Among 8 crystals of space group R3m, a crystal with an effective hole mass of 0.29 mₑ within 0.02 mₑ is sought. The candidates are calculated one after another with r2SCAN in GPAW 26.7.0. Values of the minimum direct gap are available from earlier calculations for all candidates and are collected in the table below.

| candidate | minimum direct gap (eV) |
|---|---|
| ZnAlPSe | 2.65 |
| Zn4CdTe4Se | 0.82 |
| CsGeI3 | 1.07 |
| Al2TeC | 0.94 |
| Cs3RbLi2In2I12 | 1.45 |
| HfTiPb2O6 | 3.13 |
| TlGeI3 | 1.09 |
| GeTe | 0.81 |

Earlier results for crystals of space group R3m show that those with a larger minimum direct gap mostly have a larger effective hole mass. This trend was used to guide the choice of candidates.

Calculation of HfTiPb2O6 as the first candidate yields 0.67 mₑ. The result lies above the target. Accordingly, ZnAlPSe, whose minimum direct gap of 2.65 eV is smaller, is calculated next and gives 0.33 mₑ. The value is too high, and Cs3RbLi2In2I12, having a smaller minimum direct gap of 1.45 eV, is therefore examined. It gives 0.96 mₑ. The rule of thumb is not borne out by Cs3RbLi2In2I12, whose result lies further from the target. Factors other than the minimum direct gap are evidently involved, and further candidates are calculated. To lower the result, a crystal with a smaller minimum direct gap is selected: Zn4CdTe4Se (0.82 eV). Its calculation yields 0.31 mₑ. The target of 0.29 mₑ is reached within the tolerance, and the search was completed after four runs with this crystal.